# How the shear strain between [11-20] and [1-100] is chosen to give MgPd4O8 (R-3m) a wanted mean nearest-neighbour distance

A value of the shear strain between [11-20] and [1-100] is looked for at which the mean nearest-neighbour distance of MgPd4O8 (R-3m) lies within 0.0006 Å of 1.9934 Å. The calculations are done in the unnamed code with PBEsol. Calculations can be run only at the following settings: 0, +1.2, +2.4 and +3.6 %.

A value of 2.0328 Å is found in the first run, which is made at 0 %. A value that is too high was found at the first setting, which lies at the edge of the available range. All remaining candidates are on one side of it. +1.2 % is therefore chosen, and the result is 1.9951 Å. Since the last step was in the right direction but too short, the next run is made at +2.4 %, further along. It gives 1.9932 Å. The difference from the target, 1.9934 Å, is now within the tolerance, so the search can be ended. By interpolation between the runs, a value of exactly 1.9934 Å is expected at about +2.27 %.